## The strain along [001] under uniaxial stress at which B2PN (P-4m2) reaches the wanted longitudinal speed of sound

Our aim was to tune the strain along [001] under uniaxial stress until the longitudinal speed of sound of B2PN (P-4m2) came within 0.01 km/s of 12.75 km/s. All runs were done in Quantum ESPRESSO with PBEsol. The runs were limited to -1, -0.5, 0, +0.5 and +1 %, so no other settings were available to us.

We started at +1 % and got 12.63 km/s.

The value from the first run, at the extreme setting, was too low. With only one direction left to go, we moved on to 0 %. This run gave 12.69 km/s.

Drawing a straight line through the last two results puts the target near -1.00 %, so we ran the closest available setting, -1 %, and got 12.75 km/s.

We stopped here, since this result is within the tolerance. In total the search took three runs.